We ask at which pressure the volume per atom of Mg (hcp) reaches 21.589 Å³, within 0.100 Å³, and answer with PBEsol calculations in Quantum ESPRESSO. Runs are available at 0, 0.5, 1 and 2 GPa and at no other setting.

The search begins at 0.5 GPa, which gives 22.165 Å³. It is known that pressure lowers the volume per atom. As the present result is too high, the search continues with 2 GPa and finds 21.397 Å³. Since the results at 0.5 GPa and 2 GPa bracket the target, the next run uses 1 GPa, which lies between them, and yields 21.894 Å³. Settings 1 GPa and 2 GPa are neighbours, and their results enclose the target of 21.589 Å³. Neither result lies within the tolerance, so the search stops without a match. The nearest result belongs to 2 GPa (21.397 Å³), and a straight line between the two reaches 21.589 Å³ at roughly 1.61 GPa.